**Tuning the ionisation energy of InAs (zinc blende) by thickness of a film with (110) faces**

Runs with r2SCAN+SOC in the unnamed plane-wave code are used to pin down the thickness of a film with (110) faces at which the ionisation energy of InAs (zinc blende) equals 5.150 eV, to within 0.010 eV. The geometries used here come from an earlier relaxation with PBE. The set-up allows 4.4, 8.8, 13.1 and 17.5 Å only, so any answer has to come from one of these.

We begin at 17.5 Å, which gives 5.046 eV. As the opening run used the end-most setting and the result was too low, the search can only go one way from here. 8.8 Å gave 5.146 eV. This meets the target of 5.150 eV to within the tolerance, and the search ends.